**What biaxial strain in the (001) plane gives SiC7 (P-43m) the wanted minimum optical phonon frequency**

Target for SiC7 (P-43m): a minimum optical phonon frequency of 515.64 cm⁻¹, within 0.40 cm⁻¹. I vary the biaxial strain in the (001) plane and calculate each setting with PBE in GPAW. I can only run the calculations at 0, +0.8, +1.6 and +2.4 %.

Run 1, at 0 %, gives 524.43 cm⁻¹. My first run was at one end of the range of settings, and its value came out too high. That leaves only settings on one side, so I ran +1.6 % next. It gives 518.75 cm⁻¹. The linear estimate from the last two runs is about +2.48 %. Nearest setting available: +2.4 %. Result: 515.80 cm⁻¹. Close enough to 515.64 cm⁻¹. I stop the search after three runs.